Goal: a maximum zone-centre phonon frequency without LO shift of 814.1 cm⁻¹, within 50.0 cm⁻¹, among 10 crystals that contain barium. Method: PBEsol in VASP, applied to one candidate after another.

For each candidate, the mean atomic mass is already known:

```json
[
  {"candidate": "BaZr2PbO6 (Pmm2)", "mean atomic mass (u)": 62},
  {"candidate": "BaSrZr2O6 (Fm-3m)", "mean atomic mass (u)": 50},
  {"candidate": "Ba4GeBr4 (P-43m)", "mean atomic mass (u)": 105},
  {"candidate": "BaO (rock salt)", "mean atomic mass (u)": 77},
  {"candidate": "BaSO4 (Cmcm)", "mean atomic mass (u)": 39},
  {"candidate": "BaZnFeH6 (F-43m)", "mean atomic mass (u)": 29},
  {"candidate": "BaBeTe2 (R-3m)", "mean atomic mass (u)": 100},
  {"candidate": "BaO (P4_2/mnm)", "mean atomic mass (u)": 77},
  {"candidate": "BaTiO3 (R-3)", "mean atomic mass (u)": 47},
  {"candidate": "BaMgC2O6 (R-3m)", "mean atomic mass (u)": 28}
]
```

Among crystals that contain barium, a higher mean atomic mass mostly goes with a lower maximum zone-centre phonon frequency without LO shift. Earlier results show this. It guides which candidate to try next. We start with BaZr2PbO6. The result is 708.6 cm⁻¹. Below the target, so we move to a lower mean atomic mass. BaSrZr2O6 (50 u) yields 824.4 cm⁻¹. The target was 814.1 cm⁻¹. This crystal meets it, so the search stops here.